# Determination of the strain along [100] under uniaxial stress that yields a prescribed uniaxial stress in Zr2HfTiN4 (Pmm2)

The aim is a uniaxial stress of −2.623 GPa for Zr2HfTiN4 (Pmm2), with a tolerance of 0.500 GPa. The required strain along [100] under uniaxial stress is located by a series of PBE calculations in Quantum ESPRESSO. The settings considered here are restricted to -1.5, -0.75, +0.75 and +1.5 %.

At +1.5 %, a value of 5.046 GPa is obtained. It is known that more stretching needs more tensile stress. With the current value too high, the calculation was therefore repeated at +0.75 %, which yielded 2.542 GPa.

A straight line through the last two runs reaches the target at about −0.80 %. The nearest available setting, −0.75 %, gives −2.592 GPa. The result is therefore sufficiently close to the target of −2.623 GPa, and no further runs were needed.